At what biaxial strain in its plane does CuSnO2 (single layer) have a maximum zone-centre phonon frequency without LO shift of 504 cm⁻¹, within 4 cm⁻¹? Calculations with PBEsol in VASP 6.6.1 answer this. Calculations are available only at the following settings: 0, +0.75, +1.5 and +2.25 %.

The search begins at 0 %, with a result of 580 cm⁻¹. Too high a value at the very first setting, which lies at one end of the range, leaves settings on one side only. Of these, +0.75 % is tried next and gives 555 cm⁻¹. On a straight line through the previous two results the target falls at about +2.28 %. Running at +2.25 %, the nearest setting, gives 505 cm⁻¹. With that, the result lies within the tolerance, and the search stops after three runs.